We are looking among 12 crystals that contain tellurium for one with a band gap of 0.306 eV, give or take 0.070 eV. Each candidate is calculated separately with r2SCAN in GPAW.

Earlier calculations provide the formation energy for every candidate, listed in the following table.

| candidate | formation energy (eV/atom) |
|---|---|
| Cd5HgTe6 (P31m) | -0.50 |
| TeSe3 (Im-3m) | 0.21 |
| NaAlTe2 (I-42d) | -0.84 |
| AlGaCdTe4 (I-4) | -0.53 |
| CuAsTe (Pnma) | -0.08 |
| Sn4Te3Se (C2/m) | -0.29 |
| ZnSn2Te3 (P-3m1) | -0.23 |
| ZnCd3Te4 (P-43m) | -0.56 |
| LuGa3Te4 (I422) | -0.41 |
| Pb2TeSe (P2/m) | -0.57 |
| ScCuTeS (Pmm2) | -1.12 |
| SnPb2Te2Se (Imm2) | -0.46 |

In earlier results for crystals that contain tellurium, the band gap was mostly smaller where the formation energy was higher. This tells us which candidate to try next. The first candidate is Sn4Te3Se, and its band gap comes out as 0.000 eV. The result falls short, so we pick LuGa3Te4, whose formation energy is lower at -0.41 eV/atom. We get 0.000 eV. Since that is too low, we choose AlGaCdTe4, with a lower formation energy of -0.53 eV/atom, and obtain 1.869 eV. Drawing a line through the last two points, the target sits near a formation energy of -0.43 eV/atom. SnPb2Te2Se comes closest with -0.46 eV/atom and gives 0.419 eV. After four runs, the picture is this: the rule points to a formation energy somewhere from -0.46 eV/atom to -0.41 eV/atom, and we have no untried candidate inside that range. The nearest result came from SnPb2Te2Se, with 0.419 eV.